Using UPET with PET-OMat-S, we search for the pressure that brings the mean nearest-neighbour distance of Cd3Br4F2 (I4/mmm) to 2.438 Å within 0.002 Å. No setting other than 0, 1.5, 3 and 4.5 GPa can be sampled.

The first run, at 0 GPa, gives 2.452 Å. The value obtained so far is too high. It is known that pressure usually brings the atoms closer together, so the search moves to 3 GPa and obtains 2.427 Å. Drawing a straight line through the last two results points to about 1.7 GPa. The run at 1.5 GPa, closest to this, gives 2.439 Å. The search is complete after three runs, since this value matches the target within the tolerance.